For Fe (bcc), the mean nearest-neighbour distance depends on the share of Fe replaced by Mn. The aim is a mean nearest-neighbour distance of 2.4013 Å, within 0.0010 Å. We calculate it with PBEsol in the unnamed code. Runs are possible at 0, 25, 50 and 100 %, and at no other setting.

At 0 %, the starting point, the value is 2.4138 Å.

The value from the first run is too high. That run used the outermost setting, so nothing lies further in that direction. We therefore turn to 25 %, and obtain 2.4068 Å.

Drawing a straight line through the last two points, we expect the target near 45 %. The run at 50 %, the nearest setting, gives 2.4011 Å.

This lies within the tolerance of the target, so the search ends.

The table gives every run from the steps above. Rows follow the order of calculation.

\begin{tabular}{lr}
\hline
share replaced (\%) & mean nearest-neighbour distance (Å) \\
\hline
0 & 2.4138 \\
25 & 2.4068 \\
50 & 2.4011 \\
\hline
\end{tabular}